### Candidates among crystals that contain gallium for a specified minimum direct gap

Using HSE06@PBE in GPAW 26.7.0, I calculate the minimum direct gap of one candidate at a time, looking among 11 crystals that contain gallium for a value of 2.4 eV within 0.1 eV. Structures had been relaxed with PBEsol prior to these runs. Each candidate's mean atomic mass is known in advance. The table gives it.

| candidate | mean atomic mass (u) |
|---|---|
| Ga7As3P4 (R3) | 59.77 |
| NbGaO4 (I-4m2) | 37.77 |
| AlGaSbP (P3m1) | 62.36 |
| AlGa7P8 (P3m1) | 47.68 |
| AlGa2N3 (Immm) | 34.74 |
| Al2Ga3P5 (Imm2) | 41.80 |
| Al2Ga2SbAsP2 (Cm) | 56.51 |
| ZnAl3GaCdO8 (R3m) | 32.60 |
| Ga3SbAsP (Cm) | 72.80 |
| Al7GaN8 (Pm) | 23.17 |
| AlGa4InP6 (Cm) | 50.54 |

For crystals that contain gallium, earlier results show mean atomic mass and minimum direct gap mostly moving in opposite directions: a higher mean atomic mass usually means a smaller minimum direct gap. I pick candidates accordingly.

1. First, Ga7As3P4: 2.1 eV.
2. The result is below the target. Next is Al2Ga2SbAsP2, whose mean atomic mass is lower at 56.51 u. It gives 1.2 eV.
3. Al2Ga2SbAsP2 moved the result further from the target, so the mean atomic mass alone is not a reliable guide. Since the value falls short, I move to a lower mean atomic mass and choose Al2Ga3P5 (41.80 u). The result is 2.4 eV.

This is the crystal I was looking for, so the search ends here.